The following runs, performed with r2SCAN in VASP 6.6.1, seek the share of Al replaced by Ga that brings the Poisson's ratio of AlAgS2 (P3m1) to 0.336, with a tolerance of 0.005. Calculations are available only at the following settings: 0, 33.3, 66.7 and 100 %.

The initial setting is 0 %, and the corresponding result is 0.322.

At the extreme setting used first, the value was too low. This leaves only the settings on one side to be tried. The run at 33.3 % gives 0.327.

A straight line through the last two runs reaches the target at about 93 %. The nearest available setting is 100 %, which gives 0.384.

With the target enclosed by the runs at 33.3 % and 100 %, the following calculation is made at the intermediate setting 66.7 %, giving 0.352.

The search ends without a setting that satisfies the tolerance. The results for 33.3 % and 66.7 %, which are adjacent among the available settings, bracket the target of 0.336, yet both fall outside the tolerance. The nearest result is 0.327, at 33.3 %. A straight line between the two points meets the target at approximately 45 %.